**Exercise: adjusting the pressure to set the volume per atom of SnPb2Se3 (I4/mmm)**

At what pressure does the volume per atom of SnPb2Se3 (I4/mmm) reach 27.1 Å³, to within 0.1 Å³? We answer this with calculations using PBEsol in Quantum ESPRESSO 7.5. Calculations can only be run at the following settings: 0, 1, 2 and 4 GPa.

The first run, at 0 GPa, gives 27.6 Å³. The current value is too high, and pressure lowers the volume per atom. This points towards 2 GPa, where the result is 26.7 Å³.

A straight line through the last two runs reaches the target at about 1.1 GPa. The nearest available setting is 1 GPa, which gives 27.1 Å³. This result is close enough to the target, so no further runs are needed.